# Tuning the maximum zone-centre phonon frequency without LO shift of Li2O (antifluorite) by biaxial strain in the (110) plane

The target is a maximum zone-centre phonon frequency without LO shift of 525.37 cm⁻¹ for Li2O (antifluorite), with an accepted deviation of 0.70 cm⁻¹. The required biaxial strain in the (110) plane is found from a series of WC calculations in GPAW. Runs are possible at the following settings only: 0, +1.2, +2.4 and +3.6 %.

Starting at 0 %, the first result is 530.21 cm⁻¹.
Because the first run was placed at the end of the available range and its value was too high, the search is restricted to the settings on one side. The next run uses +2.4 %, and 521.12 cm⁻¹ is obtained.
A straight line through the last two runs reaches the target at about +1.3 %. The nearest available setting, +1.2 %, is used next and gives 525.78 cm⁻¹.
Since 525.78 cm⁻¹, obtained at +1.2 %, is within the accepted tolerance, +1.2 % is taken as the result of the search.